## Finding a wanted minimum direct gap among crystals of space group R-3m

The search covers 10 crystals of space group R-3m, with the goal of a minimum direct gap of 4.53 eV to within 0.20 eV. Candidates are calculated one by one with PBEsol as implemented in VASP.

Earlier calculations give the formation energy of each candidate, as listed in the following table.

| candidate | formation energy (eV/atom) |
|---|---|
| Li9P2N | −0.488 |
| CsLaCl4 | −2.323 |
| CsBiF4 | −2.578 |
| K5BrCl4 | −1.955 |
| KScS2 | −1.803 |
| Li4IN | −0.718 |
| Pb5Te3Se2 | −0.435 |
| Cs2Pb2O3 | −1.274 |
| GeSn5N8 | 0.038 |
| CdPb3S4 | −0.538 |

Among crystals of space group R-3m, a higher formation energy has mostly gone with a smaller minimum direct gap in earlier results, and the search makes use of this.

For the first candidate, Li4IN, the calculated minimum direct gap is 1.91 eV. The result lies below the target, so the search turns to K5BrCl4, whose formation energy of −1.955 eV/atom is lower. Its calculated value is 4.54 eV. That result is within the tolerance, so this is the crystal that was sought.